The question is at which share of Hg replaced by Be the Debye temperature of HgS (zinc blende) reaches 260.7 K, to within 10.0 K. Calculations with VASP 6.6.1 at the PBEsol level are used to answer it. Calculations are, however, available only at 0, 25, 50, 75 and 100 %, so the answer must be drawn from these settings alone.

We begin at 0 %, which gives 165.2 K. 25 % is taken next, because the first run, made at the outermost setting, returned a value that was too low and so left only one direction open. The value at 25 % is 216.8 K. A linear estimate from the last two points places the target near 46 %, so the next run is at 50 %, the closest setting available. It gives 286.3 K. Thus no available setting reproduces the target of 260.7 K to within the tolerance. It lies between the values obtained for the adjacent settings 25 % and 50 %. The closer is 50 %, with 286.3 K, and interpolating in a straight line between the two gives about 41 %.